The minimum direct gap of 11 films that contain beryllium is calculated one candidate at a time, with PBEsol in VASP 6.6.1, until one comes within 0.1 eV of 0.8 eV. Earlier calculations give the following values of mean nearest-neighbour distance for the candidates.

```
candidate          crystal structure                     film  mean nearest-neighbour distance (Å)
Be4CdSe2S3(11-20)                R3m                    7.2 Å                               2.1128
BeTe(110)                zinc blende                   11.9 Å                               2.3974
Mg3BeSi2(111)                      –  15 Å, Be at the surface                               2.6812
Be3Te2O(110)                       –   12 Å, O at the surface                               2.0653
Be3HgSe2S2(11-20)                R3m                    7.3 Å                               2.1572
MgBeO2(11-20)                   P3m1                    4.5 Å                               1.6607
BeCd4Te3Se2(010)                  Cm                    6.5 Å                               2.5177
ZnBe3O4(110)                    Amm2                    3.9 Å                               1.5753
MgBeHgS3(11-20)                 P3m1                    3.9 Å                               2.2008
BeSiAs2(110)                   I-42d                   15.1 Å                               2.2609
NaBeAs(11-20)               P6_3/mmc                    9.6 Å                               2.3843
```

Previous results for films that contain beryllium show mean nearest-neighbour distance and minimum direct gap varying in opposite directions in most cases, those with a larger mean nearest-neighbour distance having a smaller minimum direct gap. This was used to direct the search.

The search begins with Be4CdSe2S3(11-20), which gives 2.7 eV.

To lower the result, a candidate with a larger mean nearest-neighbour distance is selected: Mg3BeSi2(111) (2.6812 Å), giving 0.9 eV.

This crystal is therefore the one sought.